# Looking through crystals of space group I-42m that contain sulfur for the minimum direct gap we are after

The search runs over 9 crystals of space group I-42m that contain sulfur. The target minimum direct gap is 1.74 eV, within 0.04 eV. One candidate at a time gets an LDA calculation in VASP.

Before any run, we have the mean atomic mass of each candidate. It is listed below.

```
candidate	mean atomic mass (u)
NaAg2PS4	49.74
NaAg2SbS4	61.09
SrLi2GeS4	37.80
NaAg2AsS4	55.24
Zn2GeS4	47.38
TiCu4S4	47.81
ZrZnCu2S4	51.49
NaNbAg2S4	57.48
ZnCu2SiS4	43.60
```

Earlier results for crystals of space group I-42m that contain sulfur show a trend. Those with a higher mean atomic mass mostly have a smaller minimum direct gap. We use this to guide the choice.

First up is Zn2GeS4, which gives 2.32 eV.

Too high. We move to NaAg2AsS4, whose mean atomic mass is higher at 55.24 u. That gives 0.94 eV.

A linear estimate from the last two points says the mean atomic mass should be about 50.68 u. The closest remaining candidate is ZrZnCu2S4, with 51.49 u. Its result is 1.07 eV.

The result is too low, so the next mean atomic mass should be lower. TiCu4S4 has 47.81 u. It gives 1.74 eV.

That result falls inside the tolerance. The search ends here with this crystal, after four runs.